The task is to find, among 12 crystals of space group C2/m that contain palladium, a crystal with a maximum zone-centre phonon frequency without LO shift of 273 cm⁻¹, to within 4 cm⁻¹, calculating one candidate at a time with EAM in LAMMPS. Each candidate's mean nearest-neighbour distance is already known from earlier calculations, and the table below lists them:

\begin{tabular}{lr}
\hline
candidate & mean nearest-neighbour distance (Å) \\
\hline
NiPd & 2.57 \\
Pd2Pt3 & 2.74 \\
Pd3Pt2 & 2.72 \\
Fe3Ni2Pd & 2.51 \\
AgAu3Pd4 & 2.79 \\
FeNi4Pd2 & 2.51 \\
Fe2PdPt & 2.61 \\
FeCo2Pd & 2.51 \\
Co3Pd & 2.54 \\
FeCo2Pd2 & 2.56 \\
CuAgPd2 & 2.71 \\
Ni2PdPt & 2.60 \\
\hline
\end{tabular}

Earlier results for crystals of space group C2/m that contain palladium show that a larger mean nearest-neighbour distance mostly goes with a lower maximum zone-centre phonon frequency without LO shift, and we use that to pick the next candidate.

The first candidate is NiPd, with a maximum zone-centre phonon frequency without LO shift of 253 cm⁻¹.

We're below the target, so we pick FeNi4Pd2, whose mean nearest-neighbour distance of 2.51 Å is smaller. That gives 273 cm⁻¹.

This is the one we wanted, and the search ends after two runs.